The mean nearest-neighbour distance of Mo3Sb7 (Im-3m) was to be brought to 2.8001 Å, within 0.0010 Å, by choice of the pressure. The runs used PBE in Quantum ESPRESSO 7.5. The set of settings was fixed in advance at 0, 1, 2, 3 and 4 GPa, so runs could be made at these values only.

At 0 GPa, the first run gave 2.8266 Å.

With the value so far too high, the search moved to the side indicated by the physics, because pressure usually brings the atoms closer together. The run at 2 GPa gave 2.8108 Å.

From the last two runs, a linear estimate pointed to about 3.4 GPa. At 3 GPa, the nearest setting available, the result was 2.8034 Å.

The right way, but not far enough: a run at 4 GPa, further along, gave 2.7964 Å.

No setting met the tolerance. The target of 2.8001 Å lay between the results for the neighbouring settings 3 GPa and 4 GPa, but neither was close enough. The closer of the two was 3 GPa, with 2.8034 Å. A straight line between the two results reached the target at about 3.5 GPa.